### Adjusting the pressure to set the volume per atom of KMgF3 (cubic perovskite)

For KMgF3 (cubic perovskite), we searched for the pressure yielding a volume per atom of 12.3 Å³ within 0.1 Å³, with each run calculated at the PET-OMat-S level in UPET 0.3.1. Runs can be carried out only at 0, 3, 6 and 9 GPa, with no intermediate settings.

We began at 3 GPa, which yields 12.8 Å³. It is known that pressure lowers the volume per atom. As the value reached so far is too high, the search moves to the side this points to, where 6 GPa gives 12.3 Å³. This value is within the tolerance, so the search ends after two runs.